# SiSn3O8 (P2/m): pressure needed for a given lattice parameter a

For SiSn3O8 (P2/m), the question is which pressure gives a lattice parameter a of 4.62 Å within 0.01 Å. Each run is a CHGNet 0.3.0 calculation in the chgnet package. The answer is limited to the computed settings, which are 0, 5, 10 and 20 GPa.

First run: 0 GPa, giving 4.66 Å. So far the value is too high. It is known that pressure usually shortens the lattice parameters. Accordingly 10 GPa is tried next and yields 4.58 Å. A linear estimate through the last two points gives about 5.0 GPa, so the next run is at 5 GPa. It yields 4.62 Å. The result meets the target of 4.62 Å within the tolerance. The search is complete.